Finding the thickness of a hydrogen-capped film with (110) faces that gives SiC (zinc blende) a chosen ionisation energy

At which thickness of a hydrogen-capped film with (110) faces does SiC (zinc blende) reach an ionisation energy of 5.06 eV, within 0.01 eV? We determine this by PBEsol+D3(BJ) calculations with Quantum ESPRESSO. All structures come from a preceding relaxation carried out with PBE. Keep in mind that calculations are possible at 6.2, 7.7, 9.3 and 10.8 Å and at no other settings.

We start at 7.7 Å and obtain 5.10 eV. This is too high, and one point alone does not tell us which way to move. The second run, at 9.3 Å, gives 5.08 eV. The direction was right, but the step was too short. The next run is at 10.8 Å, further on. It gives 5.06 eV. That is close enough to the target, and no further run is needed.